## Search over the pressure for a target volume per atom in LiGeBO4 (I-4)

For LiGeBO4 (I-4), the pressure required for a volume per atom of 9.719 Å³ within 0.030 Å³ is located by successive PBEsol runs in VASP. Calculations are available only at the following settings: 0, 1.5, 3 and 6 GPa.

At 1.5 GPa, the initial calculation yields 9.880 Å³.

It is known that pressure lowers the volume per atom. As the value so far is too high, the search moves to 3 GPa, which gives 9.737 Å³.

As this is within tolerance of the target value, no further runs are needed.